Which biaxial strain in the (001) plane gives TiO2 (I4_1/amd) a mean nearest-neighbour distance of 1.920 Å? A deviation of up to 0.002 Å is accepted. The mean nearest-neighbour distance is calculated with PBEsol in Quantum ESPRESSO. Runs are possible only at -1.5, -0.75, 0, +0.75 and +1.5 %.

We start at 0 % and get 1.929 Å.

The result is too high, and stretching a crystal usually moves its atoms apart. So -0.75 % is the next setting. It yields 1.920 Å.

The target is 1.920 Å, and this result lies within the tolerance. We stop here.